The aim is to find, among 12 crystals that contain oxygen, one with a band gap of 2.28 eV, within 0.10 eV. Candidates are calculated one by one with LDA in VASP 6.6.1. The table lists the formation energy for each candidate, taken from earlier calculations.

| candidate | structure | formation energy (eV/atom) |
|---|---|---|
| RbVFeO6 | Imma | -1.87 |
| SiSnPb2O8 | Immm | -1.80 |
| YTaO4 | P-4m2 | -3.50 |
| Ta3SbO10 | Pmm2 | -2.78 |
| SiGePb2O8 | Pm | -1.75 |
| ZrTi2Pb3O9 | P4/mmm | -2.69 |
| Sc2SiGeO7 | Cm | -3.24 |
| SiPbO4 | Pmn2_1 | -1.97 |
| Sc2O3 | C2/m | -3.89 |
| BaSr2Sn3O9 | P4/mmm | -2.62 |
| HfTiO4 | P-42_1m | -3.68 |
| MgZnCdO3 | Cm | -1.97 |

Earlier results for crystals that contain oxygen show that a higher formation energy mostly goes with a smaller band gap. This guides the choice.

For MgZnCdO3, the first candidate, the band gap comes out as 0.78 eV.

Too low, so the search moves to a lower formation energy and takes Ta3SbO10 (-2.78 eV/atom), which yields 1.51 eV.

By a linear estimate from the last two results, the target lies near a formation energy of -3.63 eV/atom. The closest candidate left is HfTiO4 (-3.68 eV/atom), which yields 2.37 eV.

This crystal is the one sought, and the search ends.